**Search among crystals that contain titanium for a target effective hole mass**

Which of 10 crystals that contain titanium has an effective hole mass of 0.533 mₑ, within 0.050 mₑ? The effective hole mass is calculated with r2SCAN in GPAW 26.7.0, one candidate at a time.

Values of the band gap from earlier calculations are collected below for all candidates.

<table>
<tr><th>candidate</th><th>structure</th><th>band gap (eV)</th></tr>
<tr><td>TiZnBr6</td><td>R-3</td><td>1.4</td></tr>
<tr><td>TiCoSb</td><td>half-Heusler</td><td>1.2</td></tr>
<tr><td>BaSrTiSnO6</td><td>Pmmm</td><td>3.2</td></tr>
<tr><td>Mg2TiGeO6</td><td>Cc</td><td>4.3</td></tr>
<tr><td>BaZrTiSnO6</td><td>P4mm</td><td>1.5</td></tr>
<tr><td>ZrTi3Pd4Sn4</td><td>P-43m</td><td>0.6</td></tr>
<tr><td>TiSn3Se2S6</td><td>C2</td><td>0.5</td></tr>
<tr><td>Y2Ti2O7</td><td>C2/m</td><td>4.4</td></tr>
<tr><td>K2TiAg2Te4</td><td>P4_2/mcm</td><td>1.0</td></tr>
<tr><td>SrTiAl2O6</td><td>P4/mmm</td><td>0.6</td></tr>
</table>

In earlier results for crystals that contain titanium, crystals with a larger band gap mostly show a larger effective hole mass, and the candidates are chosen accordingly.

First, BaZrTiSnO6 is calculated, giving 0.735 mₑ.

TiCoSb follows, as its band gap of 1.2 eV is smaller and the last result was too high. The result is 0.708 mₑ.

Since the result is too high, K2TiAg2Te4 is chosen for its smaller band gap (1.0 eV). It gives 0.439 mₑ.

Across three runs, the search did not find the wanted crystal. Going by the results and the guiding rule, its band gap ought to be between 1.0 eV and 1.2 eV. None of the untried candidates is in that range. The closest result came from K2TiAg2Te4, at 0.439 mₑ.